## Finding the thickness of a hydrogen-capped film with (10-10) faces that gives SiC (wurtzite) a chosen band gap

For SiC (wurtzite), the question is which thickness of a hydrogen-capped film with (10-10) faces brings the band gap to 3.14 eV within 0.02 eV. Calculations with r2SCAN in VASP were used to find out. It should be said that runs could only be carried out at 8, 10.7, 13.3 and 16 Å, and no intermediate settings were considered.

The search began with a run at 8 Å, giving 3.38 eV.

The first run used the setting at one end of the available range, and the value it gave was too high. This meant that only the settings on one side of it were left to try, so the next run used 10.7 Å, which gave 3.13 eV. This is close enough to 3.14 eV to meet the tolerance, and so the search ended.